To find the pressure that brings the density of MgZn4O5 (I-4m2) to 5.164 g/cm³ (tolerance 0.020 g/cm³), we ran a series of r2SCAN calculations in VASP. Only the settings 0, 2.5, 5 and 7.5 GPa are accessible in the present set of runs.

We started at 0 GPa, which gives 5.127 g/cm³. At this stage the result was too low. It is known that pressure raises the density, so 5 GPa was chosen next, giving 5.293 g/cm³.

Between 0 GPa and 5 GPa the result crosses the target. At 2.5 GPa, the next run gives 5.212 g/cm³. Linear interpolation between the results for the adjacent settings 0 GPa and 2.5 GPa reaches the target of 5.164 g/cm³ at about 1.1 GPa, but no available setting lies there. Both results fall outside the tolerance, and the closer one, 5.127 g/cm³, belongs to 0 GPa.